### The strain along the line at right angles to a shortest lattice vector under uniaxial stress at which BiSbTe3 (single layer) reaches a target mean nearest-neighbour distance

Using PBE+D4 in VASP, we determine the strain along the line at right angles to a shortest lattice vector under uniaxial stress at which BiSbTe3 (single layer) attains a mean nearest-neighbour distance of 3.0400 Å, to within 0.0005 Å. We compute this quantity only at -1.5, -0.75, 0, +0.75 and +1.5 %.

A first calculation at −1.5 % gives 3.0295 Å. With the current value too low, we turn to 0 %, because stretching a crystal usually moves its atoms apart. This run yields 3.0348 Å. Drawing a straight line through the two latest results places the target at about +1.47 %. At the nearest setting, +1.5 %, we find 3.0397 Å. This result lies within the tolerance, and the search ends.